Runs with PBE in Quantum ESPRESSO 7.5 were made to find the strain along [001] under uniaxial stress at which Ni2Pd (Immm) had a Fermi velocity of 2.386 ×10⁵ m/s, within 0.004 ×10⁵ m/s. Runs were possible only at the following settings: -0.75, 0, +0.75 and +1.5 %.

Starting at +1.5 %, the calculated value was 2.294 ×10⁵ m/s.

A value that was too low came from the first run, which had used the setting at the end of the range. The search therefore continued with +0.75 % on the only side left, and this run gave 2.321 ×10⁵ m/s.

The last two runs, joined by a straight line, pointed to about -1.06 %. At -0.75 %, the closest available setting, the result was 2.384 ×10⁵ m/s.

This was within the tolerance of the target, and the search ended after three runs.

Each run from the steps above appears in the table below, listed in the order of execution.

| strain (%) | mean Fermi velocity (×10⁵ m/s) |
|---|---|
| 1.5 | 2.294 |
| 0.75 | 2.321 |
| -0.75 | 2.384 |